Among 11 films that contain tungsten, we seek one with a surface energy of 1.1 J/m² within 0.1 J/m². The surface energy is calculated for one candidate at a time with PBEsol in Quantum ESPRESSO. Earlier calculations provide the mean nearest-neighbour distance for every candidate, as summarised in the following table.

```
candidate	crystal structure	film	mean nearest-neighbour distance (Å)
WMoN2(11-20)	P3m1	4.4 Å	1.9537
W2Mo(10-10)	CdI2 type	11.6 Å	2.6215
WP2(110)	C2/m	8.7 Å	2.3652
NiWO4(001)	P2/c	4.9 Å	1.8078
WMo2(001)	Fmmm	20.0 Å	2.6838
HfWO4(010)	Cmmm	10.4 Å	1.9840
TaWN2(100)	Pmn2_1	9.2 Å	1.9702
WN(11-20)	wurtzite	4.3 Å	1.9505
W2MoN3(11-20)	P-6m2	8.5 Å	2.1035
WMo2N3(11-20)	P-6m2	8.5 Å	2.0981
Ta2W2Mo3(110)	C2/m	13.1 Å	2.6614
```

Earlier results for films that contain tungsten show that those with a larger mean nearest-neighbour distance mostly also have a higher surface energy. This tendency guides the choice of candidates.

1. For the first candidate, Ta2W2Mo3(110), the calculation yields 3.6 J/m².
2. The value lies above the target. The next candidate, WN(11-20), has a smaller mean nearest-neighbour distance of 1.9505 Å and gives 1.8 J/m².
3. The result being too high, the search proceeds to NiWO4(001), whose mean nearest-neighbour distance of 1.8078 Å is smaller. It returns 1.2 J/m².

This crystal is therefore the one sought, and the search ends after three runs.